**Setting the density of TaNbAl12Mo2 (Pmmm) through the biaxial strain in the (001) plane**

Calculations with PET-OMat-S in UPET are used to find the biaxial strain in the (001) plane that brings the density of TaNbAl12Mo2 (Pmmm) to 5.03 g/cm³, within 0.02 g/cm³. Calculations are available only at the following settings: -3, -1.5, 0, +1.5 and +3 %.

The first run, at 0 %, gives 5.26 g/cm³. Because stretching a crystal usually lowers its density and the value so far is too high, +3 % is the setting to try next. It gives 5.03 g/cm³. The result meets the target of 5.03 g/cm³ within the tolerance, so no further run is needed. The search took two runs.